# Searching among crystals that contain zinc for a prescribed formation energy

Using MACE-MPA-0+D3(BJ) in MACE, we calculate the formation energy of 16 crystals that contain zinc in sequence until one reaches -1.45 eV/atom within 0.10 eV/atom.

For each candidate, the mean nearest-neighbour distance is known from earlier calculations and is listed below.

| candidate | structure | mean nearest-neighbour distance (Å) |
|---|---|---|
| Zn4Sn4SbP7 | P1 | 2.422 |
| Zn4Te3Se | Pm | 2.554 |
| Nb2ZnCdO7 | C2 | 1.924 |
| Zn3Cd5Te8 | Cm | 2.722 |
| Zn3Hg3SeS5 | P3m1 | 2.417 |
| MgZn2Sn3O6 | Pm | 2.035 |
| Mg2Zn2SeS3 | Amm2 | 2.389 |
| Mg3Zn2O5 | I4/mmm | 2.105 |
| Mg5ZnO6 | P31m | 1.969 |
| Mg5ZnO6 | Cmmm | 2.101 |
| MgZnFeH6 | F-43m | 1.697 |
| ZnO | rock salt | 2.151 |
| MgHf2ZnO6 | R3 | 2.039 |
| ZnCdSn2O4 | Imm2 | 2.098 |
| MnZnPCl | R3m | 2.363 |
| MgZn2Te3 | P3m1 | 2.675 |

For crystals that contain zinc, a higher formation energy has mostly been found together with a larger mean nearest-neighbour distance, and the selection relies on this. For Mg5ZnO6 (Cmmm), the first candidate, the formation energy comes out as -2.73 eV/atom. This is too low, so a crystal with a larger mean nearest-neighbour distance follows: Zn4Sn4SbP7, with 2.422 Å. It gives -0.13 eV/atom. A straight line through the last two results puts the target at a mean nearest-neighbour distance of about 2.259 Å. Of the remaining candidates, MnZnPCl comes nearest (2.363 Å) and gives -0.40 eV/atom. This is too high, so a crystal with a smaller mean nearest-neighbour distance follows: Mg3Zn2O5, with 2.105 Å. It gives -2.37 eV/atom. From a straight line through the latest two points, the target corresponds to a mean nearest-neighbour distance of about 2.225 Å. We calculate ZnO (2.151 Å), the closest match, and obtain -1.48 eV/atom. This crystal meets the target of -1.45 eV/atom within the tolerance, so the search stops here.